For EuIn2Si2 (P4mm), we search for the strain along [001] under uniaxial stress that gives a transverse strain of 0.6 % within 0.1 %, using PBEsol in VASP. For this question, the data set offers runs at -2.4, -1.2, +1.2 and +2.4 % and nowhere else.

A first run at +2.4 % returns -0.4 %.

The current value is too low, and a crystal that is stretched in one direction usually shrinks across it. The search therefore continues with +1.2 %, where it finds -0.3 %.

That step points the right way but falls short, so we go further, to -1.2 %, which yields 0.3 %.

A straight line through the last two runs reaches the target at about -2.4 %. The nearest available setting is -2.4 %, which gives 0.6 %.

That matches the target of 0.6 % within the tolerance, and the search ends after four runs.